## A search over strain along [110] under uniaxial stress for a chosen Fermi velocity of TiAl3 (Cu3Au type)

This search concerned the strain along [110] under uniaxial stress needed for TiAl3 (Cu3Au type) to reach a Fermi velocity of 5.368 ×10⁵ m/s, within 0.004 ×10⁵ m/s. The Fermi velocity was calculated with mBEEF, using VASP. Runs could be performed only at -3, -2, -1 and 0 %.

The first run, at 0 %, gave 5.401 ×10⁵ m/s. At the outermost setting the value was too high. This left the settings on one side only, and of these −1 % was taken next. It gave 5.392 ×10⁵ m/s. Drawing a straight line through the last two results placed the target near −3.7 %. The closest setting available was −3 %, and it gave 5.317 ×10⁵ m/s. A straight line through the last two runs reached the target at about −1.6 %. The nearest available setting was −2 %, which gave 5.368 ×10⁵ m/s. The result lay within the tolerance of the target, so the search for 5.368 ×10⁵ m/s was complete after four runs.